To find which of 13 crystals that contain magnesium reaches an effective electron mass of 0.137 mₑ (within 0.010 mₑ), candidates were run one by one with GLLB-SC in GPAW. Relaxation of the crystal structures had been carried out with PBEsol beforehand. Earlier calculations give the band gap for every candidate, as listed below.

```
candidate     structure  band gap (eV)
Mg2HgS3            P3m1           2.38
Mg2PI               R3m           2.79
MgZnHgTe3        C222_1           1.73
Mg2PCl            P-6m2           3.45
MgGeN2            I-42d           4.54
Mg5ZnO6            C2/m           6.35
BaMg2Sb2          P-3m1           1.80
Mg3Zn2CdTe6        P31m           2.30
MgZnCd2F8          Immm           6.75
Mg2GeSnN4            Pc           3.45
MgHgSe2           P-4m2           1.59
Mg3CdS4           P-43m           4.90
Mg4SiGeSn2N8         P1           3.54
```

Guided by earlier results for crystals that contain magnesium, where a larger band gap mostly came with a larger effective electron mass, the search picks candidates accordingly.

BaMg2Sb2 was calculated first and gives 0.344 mₑ. With the result too high, the search moves to MgHgSe2, whose band gap is 1.59 eV, a smaller value. It yields 0.128 mₑ. Target of 0.137 mₑ met. This crystal is the one the search was after.